# Finding the biaxial strain in the (001) plane that gives ZrTi7N4 (Cm) the strain normal to the plane I want

The question is at which biaxial strain in the (001) plane the strain normal to the plane of ZrTi7N4 (Cm) reaches -0.976 %, within 0.200 %, and PET-OMat-S calculations in UPET are used to find it. The calculations can only be done at -2, -1, +1 and +2 %, not at values in between.

Starting at -2 %, the calculation yields 1.855 %. Because a crystal that is stretched in a plane usually gets thinner across it, a result that is too high points toward -1 %. Running that setting gives 0.978 %. Drawing a straight line through the two most recent points puts the target near +1.2 %, so the next run is at +1 %, the closest setting available, and it yields -1.012 %. The run at +1 % gives -1.012 %, which satisfies the target, and the search ends after three runs.